To identify which of 8 crystals of space group I-4m2 that contain nitrogen has an estimated Vickers hardness of 6 GPa within 1 GPa, we compute the estimated Vickers hardness of individual candidates sequentially with PET-MAD-S 1.6 in UPET.

Previously calculated values of the formation energy are available for all candidates and are reported in the table that follows.

```
candidate,formation energy (eV/atom)
Al2GaAsN2,-0.683
Ga5AsN4,-0.451
AlGa2As2N,-0.294
Ga2InN3,-0.443
GaIn2As2N,-0.182
AlIn2As2N,-0.244
AlIn2Sb2N,0.040
GaIn2N3,-0.256
```

As earlier results for crystals of space group I-4m2 that contain nitrogen show, candidates whose formation energy is higher usually have an estimated Vickers hardness that is lower. The search is steered by this trend. The first candidate is GaIn2N3, with a calculated estimated Vickers hardness of 10 GPa. The value lies above the target. The next candidate, AlIn2Sb2N, has a higher formation energy of 0.040 eV/atom and gives 4 GPa. This result is too low, so a crystal with a lower formation energy is chosen next: GaIn2As2N, with a formation energy of -0.182 eV/atom. It gives 6 GPa. This identifies the crystal sought, and no further candidates need to be examined.